At what share of Al replaced by Ga does the lattice parameter b of AlAgTeSe (I2_12_12_1) reach 11.4573 Å, to within 0.0080 Å? We answer this with calculations using PET-OMat-S+D3(BJ) in UPET 0.3.1. In this exercise the calculations can be carried out only at the settings 0, 25, 50, 75 and 100 %, so the answer must be chosen from among these values.

We begin at 0 % and obtain 11.3913 Å. The first run sat at the very edge of the available settings, and its value came out too low. That leaves only one direction in which to move, so the next run uses 25 %. The result is 11.4117 Å. Drawing a straight line through the last two results, we expect the target near 81 %. We therefore run at 75 %, the closest setting available, and obtain 11.4786 Å. A linear estimate from the last two points puts the target at roughly 59 %, so the next run is at 50 %, the nearest setting we can use. It yields 11.4402 Å. Both neighbouring settings, 50 % and 75 %, miss the target of 11.4573 Å, one from each side, and neither comes within the tolerance. We therefore take the closer, 50 %, with 11.4402 Å. A linear estimate between the two results suggests that the target would be met at about 61 %, a setting not among those available.

The runs discussed so far are gathered here, listed in the order in which they were performed.

| share replaced (%) | b (Å) |
|---|---|
| 0 | 11.3913 |
| 25 | 11.4117 |
| 75 | 11.4786 |
| 50 | 11.4402 |